Debye temperature across crystals of space group R3m: finding a crystal with a set value

The task is to find, among 11 crystals of space group R3m, a crystal whose Debye temperature is 345.25 K within 20.00 K. Each candidate is computed in turn with LDA in CP2K.

Already available for each candidate is its mean atomic mass, as listed here.

| candidate | mean atomic mass (u) |
|---|---|
| Al2PN | 25 |
| AlBP2 | 25 |
| Hg2TeS | 140 |
| ScAlSb2O6 | 41 |
| GeSnTeSe | 99 |
| GeSe | 76 |
| CdTe | 120 |
| GaAlP2 | 40 |
| ZnHgSeS | 94 |
| SnPbSeS | 109 |
| SbAsTe2Se | 106 |

Earlier results for crystals of space group R3m show that those with a higher mean atomic mass mostly have a lower Debye temperature. This guides the choice of the next candidate. For AlBP2, the first candidate, the result is 705.75 K. Too high, then. Next is GeSnTeSe, whose mean atomic mass of 99 u is higher, and it yields 244.63 K. The last two results, joined by a straight line, point to a mean atomic mass of about 83 u. Nearest among those left is GeSe (76 u), which yields 295.57 K. Drawing a straight line through the last two points suggests a mean atomic mass of roughly 54 u. We take ScAlSb2O6, with 41 u, and obtain 412.30 K. Taken together, the results so far and the rule that guided the search place the wanted crystal at a mean atomic mass between 41 u and 76 u. None of the untried candidates falls in that interval, so the search ends here without a match. The closest result was that of GeSe, at 295.57 K.